**Matching a desired density across crystals that contain silver**

To find which of 12 crystals that contain silver reaches a density of 10.813 g/cm³ within 0.300 g/cm³, the candidates are calculated one after another with VASP at the LDA level.

Listed below is the known mean atomic mass of each candidate crystal.

| candidate | structure | mean atomic mass (u) |
|---|---|---|
| Mg3CuAg4 | C222 | 70.99 |
| SrAl2Ag2 | I4/mmm | 71.46 |
| AgW | Cmmm | 145.86 |
| GaInAg2Te4 | Fmm2 | 113.84 |
| La2GaCdAg4 | R-3m | 111.43 |
| Co4Cu3Ag | P-6m2 | 66.78 |
| Li2AgSb | Heusler | 60.88 |
| AgPtRu3 | R3m | 121.23 |
| AgAuPd2 | Cmmm | 129.42 |
| YInAg3Au | R3m | 120.72 |
| TaNbAgMo3 | Cmm2 | 111.60 |
| V3Ag | Cu3Au type | 65.17 |

Earlier results for crystals that contain silver point to a common trend: where the mean atomic mass is higher, the density is mostly higher as well. This relation guided the choice of candidates.

The search starts with V3Ag, for which the calculation gives 7.972 g/cm³. Since the target is undershot, the next candidate is SrAl2Ag2, whose mean atomic mass is higher at 71.46 u, and it returns 5.644 g/cm³. That SrAl2Ag2 moves the result away from the target shows the limits of the rule of thumb, since the mean atomic mass is not all that counts. As the result falls short of the target, the search turns to a crystal with a higher mean atomic mass, namely GaInAg2Te4 (113.84 u), and obtains 6.199 g/cm³. Because the last value is too low, AgW is chosen next for its higher mean atomic mass of 145.86 u, yielding 15.391 g/cm³. On a linear estimate from the two latest results, the target corresponds to a mean atomic mass of roughly 129.91 u, so AgAuPd2 (129.42 u), the closest of those left, is calculated next and yields 13.995 g/cm³. Too high a result leads next to YInAg3Au, whose mean atomic mass of 120.72 u is lower, and the calculation gives 10.640 g/cm³. The crystal thus satisfies the requirement, and the search concluded after six runs.